The search seeks, among 13 films that contain bromine, one with a minimum direct gap of 1.0 eV to within 0.1 eV, calculating each candidate in turn with PBE in GPAW.

The table lists the mean nearest-neighbour distance of each candidate as obtained in earlier calculations.

| candidate | crystal structure | film | mean nearest-neighbour distance (Å) |
|---|---|---|---|
| LiAg3Br4(010) | C2/m | 10.2 Å | 2.66 |
| GaCuAsBr(11-20) | R3m | 6.1 Å | 2.40 |
| RbAuBr3(010) | C2/m | 11.2 Å | 2.68 |
| K2IBr(110) | P4/mmm | 8.9 Å | 3.50 |
| Cs2CaZnBr6(110) | Fm-3m | 15.7 Å | 2.84 |
| Na2BrCl(10-10) | R-3m | 10.8 Å | 2.74 |
| CsAlBr4(001) | Pnma | 15.4 Å | 2.58 |
| RbKIBr(110) | P4/mmm | 7.1 Å | 3.48 |
| SrBr2(100) | Pnma | 11.5 Å | 3.10 |
| K3BrCl2(11-20) | P-6m2 | 4.5 Å | 3.00 |
| CsTlBrCl(110) | P4mm | 6.9 Å | 3.10 |
| AgBr(001) | rock salt | 5.8 Å | 2.81 |
| K6BrCl5(110) | P2/m | 3.9 Å | 2.91 |

Among films that contain bromine, a larger mean nearest-neighbour distance has mostly gone with a larger minimum direct gap in earlier results. The choice of candidates follows this rule. Cs2CaZnBr6(110) is taken first and gives 2.7 eV. The value is too high. GaCuAsBr(11-20) is calculated next, because its mean nearest-neighbour distance of 2.40 Å is smaller. The result is 1.1 eV. This crystal meets the criterion, and the search concludes after two runs.